Suppose we need the volume per atom of Hf3V2N5 (R-3m) to be 10.526 Å³, within 0.006 Å³. Calculations with MACE-MPA-0 in MACE 0.3.16 tell us which strain along [0001] under uniaxial stress achieves this. Calculations are available only at the following settings: 0, +1, +2 and +3 %.

A first calculation at +2 % yields 10.602 Å³. The value so far is too high. Since stretching a crystal usually gives it more volume, the next setting to try is +1 %, which gives 10.564 Å³. A linear estimate from the last two points puts the target near 0.0 %, so we run at 0 %, the closest setting, and obtain 10.526 Å³. With that, the target is met within the tolerance, and the search ends.